Which of 13 crystals that contain aluminium comes to a minimum direct gap of 2.04 eV, within 0.10 eV, is found by calculating the candidates one after another with MS2 in VASP.

For each of the candidates, the mean nearest-neighbour distance is known from previous calculations:

| candidate | mean nearest-neighbour distance (Å) |
|---|---|
| Sc3AlGaN5 (Cm) | 2.128 |
| YAlO3 (P3m1) | 1.955 |
| InAlN2 (R3m) | 1.947 |
| GaAlP2 (P-4m2) | 2.362 |
| AlGaBiAs (I2_12_12_1) | 2.533 |
| GaAlP2 (R3m) | 2.361 |
| LaAlO3 (cubic perovskite) | 2.043 |
| Al2AsP (R3m) | 2.391 |
| Al2InP3 (Pmm2) | 2.395 |
| Al3Ga2AsP4 (Imm2) | 2.375 |
| Sc2AlGaO6 (R3) | 1.942 |
| YAlInN3 (C2/m) | 2.133 |
| Al2GaSb2As (P3m1) | 2.550 |

In earlier results for crystals that contain aluminium, the mean nearest-neighbour distance and the minimum direct gap have mostly moved in opposite directions, so that a larger mean nearest-neighbour distance meant a smaller minimum direct gap. The search follows this trend.

Starting with LaAlO3, we find a minimum direct gap of 3.83 eV. The last result lies above the target, which calls for a larger mean nearest-neighbour distance. The candidate GaAlP2 (R3m), at 2.361 Å, yields 2.40 eV. A linear estimate from the two latest results suggests a mean nearest-neighbour distance of roughly 2.441 Å. Among those not yet tried, Al2InP3 is nearest, with 2.395 Å. Its result is 1.86 eV. Since the value falls short, the search moves to GaAlP2 (P-4m2), whose mean nearest-neighbour distance of 2.362 Å is smaller. It gives 1.98 eV. That result lies within the tolerance, which makes this crystal the one being sought. The search ends after four runs.